Picking out one of the crystals of space group P-3m1 that contain sulfur by its effective electron mass

We're looking among 10 crystals of space group P-3m1 that contain sulfur for one with an effective electron mass of 0.24 mₑ, to within 0.02 mₑ. We work through them one by one, using PBE in VASP.

From earlier calculations we already know the band gap for every candidate. The table lists them.

\begin{tabular}{lr}
\hline
candidate & band gap (eV) \\
\hline
ScGa2InS6 & 0.335 \\
Li3Bi2PS6 & 0.485 \\
CsLi3S2 & 2.709 \\
CsAu3S2 & 2.364 \\
Y2SO2 & 3.002 \\
K2BaS2 & 2.671 \\
CsCu3S2 & 1.758 \\
Mg3SO2 & 0.494 \\
Ge3Te2S & 0.317 \\
La2TeS2 & 1.871 \\
\hline
\end{tabular}

For crystals of space group P-3m1 that contain sulfur, a larger band gap has mostly gone with a larger effective electron mass in earlier results, so that's a useful guide here. The first candidate is Mg3SO2, which gives 0.28 mₑ. Since the result is above the target, we pick Ge3Te2S with its smaller band gap of 0.317 eV. That gives 0.10 mₑ. Fitting a straight line through the last two results, we'd want a band gap of roughly 0.455 eV. Li3Bi2PS6 comes closest among the rest at 0.485 eV. It gives 0.25 mₑ. That matches the target of 0.24 mₑ within the tolerance, so this crystal is the one we wanted.